Calculations with PBEsol in VASP 6.6.1 are run on one candidate at a time to find which of 13 point defects in crystals that contain antimony has a substitution energy of −0.5 eV, within 0.1 eV.

For each candidate, the change in volume per atom from earlier calculations is as follows.

| candidate | crystal structure | defect | change in volume (%) |
|---|---|---|---|
| Ga2In3Sb3As2 | Cm | Si-doped, cell of 30 atoms | −0.67 |
| LiZn3SbO6 | R-3c | Cd-doped, cell of 44 atoms | 3.24 |
| Al2GaInSb4 | Cm | Mg-doped, cell of 32 atoms | −0.36 |
| In3Sb2P | P3m1 | S-doped, cell of 24 atoms | −1.41 |
| FeSbO3 | R3c | Pb-doped, cell of 30 atoms | −0.95 |
| Na3Sb | Cmcm | Sn-doped, −1.2% biaxial strain in the (11-20) plane, cell of 32 atoms | 0.29 |
| Al4SbP3 | P-43m | Sn-doped, cell of 32 atoms | 0.12 |
| Al2SbAs | R3m | Se-doped, cell of 28 atoms | −1.81 |
| In4SbP3 | P-43m | N-doped, cell of 32 atoms | −2.90 |
| NbCoSb | half-Heusler | Ga-doped, cell of 24 atoms | −1.51 |
| Hf4CoIr3Sb4 | P-43m | Sn-doped, cell of 24 atoms | 0.24 |
| Al2GaSb3 | I-4m2 | Se-doped, cell of 30 atoms | −0.66 |
| Nb6BiSb | Pm-3 | Si-doped, cell of 32 atoms | −1.07 |

Earlier results suggest that, within point defects in crystals that contain antimony, the substitution energy is mostly higher where the change in volume per atom is larger. This informs the next choice. A first calculation, for Cd-doped LiZn3SbO6, gives 3.6 eV. Too high, so the search moves to a smaller change in volume per atom and takes Ga-doped NbCoSb, with −1.51 %. The result is −1.2 eV. Drawing a straight line through the last two points gives a change in volume per atom of roughly −0.82 %. Nearest among the rest is Pb-doped FeSbO3 (−0.95 %), yielding 0.5 eV. By a linear estimate, the target corresponds to a change in volume per atom of about −1.28 %. Of the remaining candidates, S-doped In3Sb2P is closest at −1.41 %. Its result is −0.4 eV. Close enough to −0.5 eV, so this crystal is the one looked for.